**Searching crystals of space group P1 for a chosen formation energy**

The question: which of 11 crystals of space group P1 has a formation energy of -2.8442 eV/atom, within 0.1000 eV/atom? The formation energy is calculated with PBEsol in VASP, for one candidate at a time.

The table shows the volume per atom for every candidate, taken from earlier calculations.

| candidate | volume per atom (Å³) |
|---|---|
| Mg3Ti2ZnSi2O12 | 10.9 |
| K8TiPbO8 | 19.7 |
| Ga4In2Sb3AsP2 | 26.3 |
| AlGaIn2Te6 | 33.2 |
| Ta3Nb3P4N2 | 14.0 |
| Al5Ga3C2O8 | 12.9 |
| CdAg2SnSe2S2 | 25.3 |
| SrCa3In2Pd4 | 23.0 |
| ZrSi2GeN4O2 | 13.7 |
| Th2Pb2IBr11 | 36.7 |
| La3Y3TaNbO14 | 13.7 |

For crystals of space group P1, earlier results link volume per atom and formation energy. Where the volume per atom is larger, the formation energy is mostly higher too. That steers the search.

Our first choice is K8TiPbO8. The calculation gives -1.7318 eV/atom. This is above the target. Next comes Mg3Ti2ZnSi2O12, whose volume per atom is smaller: 10.9 Å³. It gives -2.7865 eV/atom. This is the crystal we were looking for.